Target: a density of 8.546 g/cm³ for MnCoGe (P6_3/mmc), with a tolerance of 0.030 g/cm³. The setting to vary is the biaxial strain in the (0001) plane, and the calculations use PBEsol in VASP 6.6.1. We can only run the calculations at -2, -1, 0, +1 and +2 %.

Run one is at 0 %. It gives 8.801 g/cm³. The current value is too high. From physics, stretching a crystal usually lowers its density. That points us to +2 %, and the run gives 8.538 g/cm³. The value lies within the tolerance of the target, so no further runs are needed.